**Working out the pressure needed for a given change in volume per atom in WS3 (P6/mmm)**

We used the unnamed code with PBEsol to work out which pressure gave WS3 (P6/mmm) a change in volume per atom of -2.54 %, allowing 0.20 % either way. Only the settings 1, 2, 3 and 4 GPa are admissible for the calculations.

We opened with a run at 3 GPa. It returned -3.62 %.

The value so far was too low. One point could not tell us the direction, so a second run at 1 GPa was needed, and it gave -1.26 %.

Going by a straight line through the two latest results, the target sat at roughly 2.1 GPa. The closest setting on offer was 2 GPa, which came out at -2.47 %.

So we had hit the target within the tolerance and stopped.